**SiO2 (C222_1): setting the density by biaxial strain in the (001) plane**

We look for the biaxial strain in the (001) plane that gives SiO2 (C222_1) a density of 2.168 g/cm³, to within 0.009 g/cm³. Each run is a PBEsol calculation in VASP. For this search, the available settings are -2, -1, 0, +1 and +2 %. Values in between cannot be calculated.

The search begins at +1 %, with a result of 2.117 g/cm³. Our value is too low. Because stretching a crystal usually lowers its density, the search moves toward -1 %. That run gives 2.205 g/cm³. A straight line through the last two runs reaches the target near -0.2 %. The closest available setting is 0 %. It gives 2.162 g/cm³. The result matches 2.168 g/cm³ within the tolerance. We stop here.

Below, the same runs are shown as a table, from first to last.

```
strain (%)  density (g/cm³)
1                     2.117
-1                    2.205
0                     2.162
```